# Locating the share of Mg replaced by Ba at which MgO (rock salt) reaches a set volume per atom

For MgO (rock salt), we look for the share of Mg replaced by Ba at which the volume per atom equals 14.95 Å³ to within 0.60 Å³. Each run uses LDA in SIESTA 5.4.2. Only the settings 0, 25, 50, 75 and 100 % can be computed, and the search is restricted to them.

At 25 %, the first result is 13.34 Å³.

The first value is too low, and one point gives no direction. The run at 50 % returns 16.22 Å³. The search ends without a match. Settings 25 % and 50 % are neighbours, and their results enclose 14.95 Å³, yet both fall outside the tolerance. Closest is 50 % at 16.22 Å³. Linear interpolation puts the target near 39 %.